# Screening crystals that contain indium by bulk modulus

I searched 13 crystals that contain indium for a bulk modulus of 54.98 GPa, allowing 6.00 GPa. The calculations were made with PBE in CP2K 2026.2, one candidate after another.

From earlier calculations, the volume per atom of every candidate is already known. The values are as follows.

```
candidate           volume per atom (Å³)
LuGa2InO6 (P-3m1)                 12.268
Al3In (Cu3Au type)                19.274
LiInTe2 (R3m)                     33.824
Sc3In2N5 (I4/mmm)                 12.207
Ga2InSb3 (I-4m2)                  32.450
YInN2 (R-3m)                      13.999
In2ICl (P4/mmm)                   39.728
GaInN2 (P3m1)                     14.086
In2SbP (P-4m2)                    31.486
GaInSbP (R3m)                     28.637
GaInN2 (P-4m2)                    13.985
InCuSn2P4 (I-4)                   24.410
InBSbP (R3m)                      22.569
```

Earlier results for crystals that contain indium show that those with a larger volume per atom mostly have a lower bulk modulus. I used this to guide the choice of candidates. Starting with In2ICl, I obtained a bulk modulus of 15.67 GPa. As the value was too low, I moved to LiInTe2, whose volume per atom of 33.824 Å³ is smaller. It gave 21.48 GPa. This value is too low. A smaller volume per atom was called for, so I chose GaInSbP, at 28.637 Å³, which gave 51.37 GPa. This is the crystal sought. The search took three runs in total.